### HfC (rock salt): maximum zone-centre phonon frequency without LO shift against strain along [001] under uniaxial stress

Target: maximum zone-centre phonon frequency without LO shift of HfC (rock salt) at 479.5 cm⁻¹ ± 4.0 cm⁻¹. Variable: strain along [001] under uniaxial stress. Method MACE-MPA-0, program MACE. Runs are available only at -3, -2, -1 and 0 %.

Initial setting 0 %, result 386.9 cm⁻¹. Result of the first run is below the target. That run already sat at the limit of the range, so the search can only move one way. -2 % gives 445.2 cm⁻¹. A line through the last two results gives about -3.2 %. Nearest setting is -3 %, result 476.9 cm⁻¹. The result is close enough to 479.5 cm⁻¹. Search ends.